The task is to find which of 14 crystals that contain antimony has a Young's modulus of 246.23 GPa, give or take 7.00 GPa. Each candidate is calculated in turn with PBE, using Quantum ESPRESSO.

For each of the candidates, the volume per atom is known from previous calculations:

| candidate | structure | volume per atom (Å³) |
|---|---|---|
| MnPtSb | half-Heusler | 20.2 |
| Al2SbAs | P-4m2 | 26.7 |
| K5AuSb2 | R-3m | 37.4 |
| BSb | zinc blende | 18.3 |
| InAlSb2 | P-4m2 | 33.0 |
| LaSb | rock salt | 35.1 |
| AlGaInSb3 | P3m1 | 32.1 |
| Li2TaSbO6 | R3 | 10.7 |
| In3SbP2 | I-4m2 | 29.5 |
| NaSbF4 | R-3m | 15.1 |
| AlGa2Sb3 | Imm2 | 29.9 |
| GaIn2Sb3 | P3m1 | 34.4 |
| MoSb | CsCl type | 18.3 |
| AlB2SbP2 | P3m1 | 17.0 |

Earlier results for crystals that contain antimony show that those with a larger volume per atom mostly have a lower Young's modulus. This trend guides the choice among the candidates.

The calculation for AlGaInSb3, the first candidate, gives 61.43 GPa.

To bring the value up toward the target, we take Li2TaSbO6, with a smaller volume per atom of 10.7 Å³. Its result is 241.81 GPa.

This is close enough to the target of 246.23 GPa, so this crystal is the one the search was looking for, found after two runs.